Using r2SCAN+rVV10 in the unnamed code, the share of Zn replaced by Cd was adjusted from run to run to bring the lattice parameter a of Mg4Zn3O7 (C2/m) to 9.7324 Å, within 0.0400 Å. The available settings are limited to 0, 33.3, 66.7 and 100 %.

The first run, at 33.3 %, gives 9.6632 Å. Too low so far. To establish the direction, a second point is taken at 100 %, which yields 9.9415 Å. With 33.3 % and 100 % on either side of the target, 66.7 % is chosen in between, yielding 9.8532 Å. The search closes with no setting found. 33.3 % gives the closest result, 9.6632 Å, and is one of the two neighbouring settings 33.3 % and 66.7 % whose results bracket 9.7324 Å. Joining those results with a straight line gives about 45 % for the target.